At what biaxial strain in the (001) plane does RbLuCd6 (C2/m) have a strain normal to the plane of 1.269 %, to within 0.100 %? I find out with calculations in GPAW, using LDA. The available settings are limited to -1, -0.5, +0.5 and +1 %. No other settings can be run.

A first calculation at +0.5 % yields -0.468 %. Because a crystal that is stretched in a plane usually gets thinner across it, a value that is too low tells me which side to search. I choose -0.5 % and obtain 0.542 %. The linear estimate through the last two points is -1.22 %. Taking the nearest available setting, -1 %, I obtain 1.247 %. The result falls inside the tolerance, and I stop the search at this point.